Number of layers needed for a chosen electron affinity in CdI2 (P-3m1)

At which number of layers does the electron affinity of CdI2 (P-3m1) reach 3.51 eV, within 0.01 eV? We answer this with HSE06+D3(BJ) calculations in VASP 6.6.1. Before the calculations, the structures were relaxed with PBE+D3(BJ). Calculations exist for 1, 2, 3 and 4 layers and for no other settings.

The first run, at 3 layers, gives 3.74 eV. The value is too high, but the direction is not yet known. A second run at 2 layers gives 3.63 eV. The change was in the right direction but too small. A run further on, at 1 layer, gives 3.52 eV. This is within the tolerance, so the search ends.